## Films that contain lanthanum with a specified ionisation energy

Problem: which of 13 films that contain lanthanum has an ionisation energy of 6.97 eV within 0.10 eV? The ionisation energy is calculated one candidate at a time with PBE in CP2K.

The table lists the band gap of each candidate as obtained in earlier calculations.

| candidate | crystal structure | film | band gap (eV) |
|---|---|---|---|
| LaYO3(11-20) | P3m1 | 7.6 Å | 2.868 |
| LaLuO3(010) | P2_1/m | 3.8 Å | 2.910 |
| LaTiTaO6(11-20) | P312 | 5.3 Å | 3.103 |
| LaTaO4(010) | Cmc2_1 | 15.0 Å | 3.354 |
| LaNbO4(001) | I4_1/a | 8.8 Å | 3.899 |
| KLaTi2O6(100) | I-42m | 8.3 Å | 2.209 |
| LaTi2TaO8(100) | I-4m2 | 3.5 Å | 2.884 |
| LaCl3(0001) | P6_3/m | 4.4 Å | 5.103 |
| NaLaO2(001) | I4_1/amd | 11.4 Å | 2.259 |
| NaCaLaI6(11-20) | P312 | 7.9 Å | 2.893 |
| LaBO3(010) | P2_1/m | 7.7 Å | 3.806 |
| LaAgO2(11-20) | R-3m | 5.8 Å | 2.051 |
| La2LuYO6(010) | Cm | 5.7 Å | 2.587 |

The choice is guided by earlier results for films that contain lanthanum, in which a larger band gap was mostly accompanied by a higher ionisation energy. KLaTi2O6(100) is calculated first. Its ionisation energy is 5.91 eV. Since the value lies below the target, LaYO3(11-20) is chosen for its larger band gap of 2.868 eV. It yields 4.13 eV. The result for LaYO3(11-20) moved away from the target, contrary to the rule of thumb, so the band gap does not determine the outcome alone. The search continues. Since the value lies below the target, LaNbO4(001) is chosen for its larger band gap of 3.899 eV. It yields 6.89 eV. This crystal is the one sought, and the search ends after three runs.